Which of 10 crystals of space group P4/mmm reaches an effective electron mass of 0.33 mₑ, within 0.01 mₑ? To answer this, the effective electron mass is calculated with PBE in SIESTA 5.4.2, one candidate after another. For each of the candidates, the band gap is known from previous calculations, as summarised in the table that follows.

```
candidate    band gap (eV)
CsTi2InO6             1.00
Cs2CdPbBr6            1.43
LaLuAl2O6             3.19
Y2ScAlO6              2.40
Sr3HfTi2O9            1.74
CsCa2Nb3O10           1.48
Sr3Zr2HfO9            3.28
TiGe2SnO6             1.34
NaNbSO2               0.81
BaSrHf2O6             3.58
```

The choice of candidates is guided by earlier results for crystals of space group P4/mmm, in which the effective electron mass is mostly larger where the band gap is larger.

1. The search begins with Sr3Zr2HfO9, whose effective electron mass comes out as 0.50 mₑ.
2. With the value too high, the next choice is Sr3HfTi2O9, which has a smaller band gap of 1.74 eV and gives 0.65 mₑ.
3. The outcome for Sr3HfTi2O9 goes against the rule of thumb, since it lies further from the target, and so the band gap cannot be all that matters. The search carries on. With the value too high, the next choice is NaNbSO2, which has a smaller band gap of 0.81 eV and gives 0.25 mₑ.
4. The last two results, joined by a straight line, point to a band gap of about 1.00 eV. The search therefore continues with CsTi2InO6, whose band gap of 1.00 eV is the closest among those left, and obtains 0.32 mₑ.

It follows that this is the crystal being looked for, found after four runs.